# Picking a crystal by surface energy among films that contain indium

In this exercise, the surface energy of 11 films that contain indium is calculated one at a time with PET-OMAD-S in UPET 0.3.1 until one comes within 0.010 J/m² of 0.510 J/m².

From earlier calculations, the mean nearest-neighbour distance is already known for each candidate:

| candidate | crystal structure | film | mean nearest-neighbour distance (Å) |
|---|---|---|---|
| Al2InSb3(010) | Imm2 | 13.5 Å | 2.68 |
| InP(11-20) | wurtzite | 4.2 Å | 2.49 |
| GaInO3(0001) | R-3 | 9.4 Å | 1.99 |
| Al3InP4(11-20) | P3m1 | 5.9 Å | 2.36 |
| In2AsP(11-20) | R3m | 4.3 Å | 2.53 |
| AlGa4InAs6(010) | Cm | 6.1 Å | 2.46 |
| Al2In3P5(11-20) | R3m | 4.1 Å | 2.38 |
| AlIn2As3(100) | I-4m2 | 8.4 Å | 2.54 |
| In3As2P(11-20) | P3m1 | 8.5 Å | 2.58 |
| In3SbAsP(010) | Imm2 | 10.9 Å | 2.62 |
| AlIn2Sb2As(010) | Imm2 | 6.6 Å | 2.65 |

The choice is guided by earlier results for films that contain indium, where a lower surface energy is mostly found together with a larger mean nearest-neighbour distance.

The first candidate is GaInO3(0001), with a surface energy of 1.142 J/m². With the value above the target, In3SbAsP(010) is chosen for its larger mean nearest-neighbour distance of 2.62 Å. It yields 0.504 J/m². Here the search ends, since this is the crystal we wanted.